Looking for the pressure that puts the volume per atom of Ti2V2AlN3 (P6_3mc) at 10.69 Å³ to within 0.03 Å³, using PBE calculations in VASP 6.6.1. The available settings are limited to 0, 4, 8 and 12 GPa, and the answer must be sought among these.

First run at 12 GPa: 10.33 Å³. 8 GPa is the next setting to try, since the current value is too low and pressure lowers the volume per atom. It comes out at 10.50 Å³. Going by a linear estimate, about 3.5 GPa. The nearest setting is 4 GPa, giving 10.68 Å³. Close enough to 10.69 Å³, so we're done.